Which of 11 crystals that contain indium has a shear modulus of 17 GPa, within 1 GPa? We calculate the shear modulus with PET-MAD-S 1.6 in UPET, one candidate after another.

Previous calculations already determine the mean nearest-neighbour distance for every candidate, which the table summarises.

| candidate | structure | mean nearest-neighbour distance (Å) |
|---|---|---|
| Al2In4As3N3 | Cm | 2.17 |
| Ga2InAsP2 | I-4m2 | 2.43 |
| GaIn3Sb3As | Amm2 | 2.65 |
| In2Ag3Au3 | Pmm2 | 2.87 |
| GaIn2As2P | Cm | 2.47 |
| GaIn3Sb3P | Pmm2 | 2.69 |
| BaIn2AgIr | I4mm | 2.88 |
| AlIn2As2P | I-4m2 | 2.52 |
| ScAlIn4N6 | Cm | 2.05 |
| AlInBSb3 | Cm | 2.45 |
| AlGa4In2AuSb8 | Cm | 2.67 |

Among crystals that contain indium, a larger mean nearest-neighbour distance mostly goes with a lower shear modulus, according to earlier results. The search uses this to pick the next candidate.

For the first candidate, GaIn3Sb3As, the calculation yields 23 GPa.

We continue with GaIn3Sb3P, whose mean nearest-neighbour distance is larger at 2.69 Å, because the last result is too high. This yields 24 GPa.

The result for GaIn3Sb3P moves away from the target, against the rule of thumb, so the mean nearest-neighbour distance does not decide the matter on its own. Since the result is too high, the next candidate has a larger mean nearest-neighbour distance. We choose In2Ag3Au3 (2.87 Å) and obtain 17 GPa.

With this value within the tolerance, the search has found its crystal after three runs.